## Which value of the share of Zr replaced by Hf gives ZrO2 (P2_1/c) the wanted band gap

At which share of Zr replaced by Hf does the band gap of ZrO2 (P2_1/c) come to 3.77 eV, within 0.02 eV? We answered this with PBE calculations in CP2K 2026.2. We took the structures from earlier relaxations with PBEsol. Only 0, 25, 50, 75 and 100 % are available as settings for the runs.

At 50 %, the result is 3.89 eV.
Too high. The next run, at 75 %, shows which way to go: it gives 3.98 eV.
A straight line through the last two runs points to about 17 %. The run at 25 %, the nearest setting, gives 3.77 eV.
This meets the target within the tolerance. The search required three runs.